LuTaO4 (P-4m2): setting the volume per atom with the pressure

At what pressure does the volume per atom of LuTaO4 (P-4m2) come to 10.5 Å³, within 0.1 Å³? Calculations with PBE in CP2K answer this. The available settings are limited to 0, 5, 10 and 15 GPa.

The first calculation is done at 0 GPa. It comes out at 11.4 Å³. Our current value is too high, and pressure lowers the volume per atom. The search therefore moves to 10 GPa, which gives 10.8 Å³. A linear estimate from the last two runs points to about 15.0 GPa. The nearest setting we can use is 15 GPa, and it gives 10.6 Å³. The result is close enough to the target, so we are done after three runs.